We look for an elastic constant C44 of 13.8 GPa, within 2.0 GPa, among 11 crystals of four elements. Each candidate is calculated in turn with SevenNet-0 in SevenNet. Earlier calculations give the following values of volume per atom for the candidates.

| candidate | structure | volume per atom (Å³) |
|---|---|---|
| AlAgRhRu | F-43m | 15.0 |
| Hf2TiCN2 | P-3m1 | 11.3 |
| Sr3Hf2NbO9 | P4/mmm | 14.1 |
| K2NiAgF6 | Fm-3m | 15.2 |
| Al2CuPtRu2 | P4/mmm | 13.8 |
| LuMnCoSi2 | I-4m2 | 14.8 |
| Ti3Co3Si2Ge | P-6 | 13.2 |
| Ti2Nb2Co5Ni | P4/mmm | 13.3 |
| Ba2CoNiO5 | P4/mmm | 14.2 |
| ZnAg2GeS4 | I-42m | 22.1 |
| Sr2TiCrO6 | P4/mmm | 12.0 |

For crystals of four elements, earlier results suggest that volume per atom and elastic constant C44 move in opposite directions: a larger volume per atom usually means a lower elastic constant C44. This is how the candidates are chosen.

The search begins with Ba2CoNiO5, whose elastic constant C44 is 48.0 GPa. Since the value lies above the target, we take K2NiAgF6, whose volume per atom is larger at 15.2 Å³. Its result is 14.6 GPa. This crystal is the one that was looked for, so the search stops here.